Finding a crystal with a wanted lattice thermal conductivity at 300 K among crystals of space group Imm2

This search goes through 14 crystals of space group Imm2 looking for a lattice thermal conductivity at 300 K of 28.99 W/(m K) within 2.00 W/(m K). The lattice thermal conductivity at 300 K of each candidate comes from a separate r2SCAN calculation in the unnamed plane-wave code.

We already have the mean atomic mass of all candidates. Here it is:

| candidate | mean atomic mass (u) |
|---|---|
| Ga2InP3 | 57.86 |
| Ga5Sb3As2 | 86.37 |
| Ge5Sn | 80.31 |
| In5AsP4 | 77.29 |
| Ga3Sb2P | 80.61 |
| Ga5AsP4 | 54.74 |
| GaIn4Sb2P3 | 86.54 |
| Cu2GeTe3 | 97.09 |
| ZnCd2SeS2 | 72.22 |
| In5Sb3As2 | 108.92 |
| Al3Sb2P | 59.24 |
| ZnCdHgS3 | 79.09 |
| In3Sb2P | 103.16 |
| AlGa2Sb2As | 80.81 |

For crystals of space group Imm2, earlier calculations suggest that as mean atomic mass rises, lattice thermal conductivity at 300 K tends to fall. The choice of the next candidate follows this trend.

For In5AsP4, the first candidate, we get 38.29 W/(m K).

Too high, so we pick a candidate with a higher mean atomic mass. GaIn4Sb2P3 has 86.54 u and gives 10.65 W/(m K).

A linear estimate from the last two results points to a mean atomic mass of roughly 80.40 u. We take Ge5Sn, at 80.31 u the nearest one left, and obtain 27.99 W/(m K).

This crystal meets the target within the tolerance. The search took three runs in total.